The question addressed here is what biaxial strain in the (010) plane gives LaYSiGeO7 (P1) a volume per atom of 14.49 Å³, to within 0.03 Å³. Each step is a calculation with PBEsol, carried out in the unnamed plane-wave code. The available settings are limited to 0, +1.2, +2.4 and +3.6 %.

Starting at 0 %, the value obtained is 14.13 Å³.

The value so far is too low. Since stretching a crystal usually gives it more volume, the next run used +2.4 %, which gave 14.48 Å³.

The value is accepted, being within the tolerance, and the search ends.